### Locating the share of Sn replaced by Al at which TiWSn4 (Fdd2) reaches a target mean nearest-neighbour distance

Target: a mean nearest-neighbour distance of 2.685 Å for TiWSn4 (Fdd2), within 0.005 Å. Variable: share of Sn replaced by Al. Method: PET-OMAD-S in UPET. The available settings are limited to 0, 25, 50 and 75 %.

Starting at 25 %, the calculation gives 2.758 Å. The result exceeds the target, but one point does not fix the direction. Second run at 0 %: 2.807 Å. The last change took the value away from the target. At 75 %, on the other side, the result is 2.674 Å. The target lies between the results at 25 % and 75 %. Next run at 50 %, between the two: 2.698 Å. Result: no suitable setting. The target, 2.685 Å, is bracketed by 50 % and 75 %, which are adjacent among the available settings. Neither is within tolerance. The nearest value, 2.674 Å, comes from 75 %. Interpolating linearly gives about 64 %.